Here we want to know what pressure brings the lattice parameter a of Pb3Te2Se (P-3m1) to 4.56 Å, within a tolerance of 0.01 Å. Each step is a calculation with PBE using VASP. For this question, the allowed settings are 0, 1, 2 and 3 GPa. A run at any other setting is not possible.

The first calculation, at 1 GPa, gives 4.53 Å. So far the value is too low. Since pressure usually shortens the lattice parameters, the next setting should lie on the side this points to, so we try 0 GPa. It gives 4.56 Å. We are now within the tolerance, which ends the search after two runs.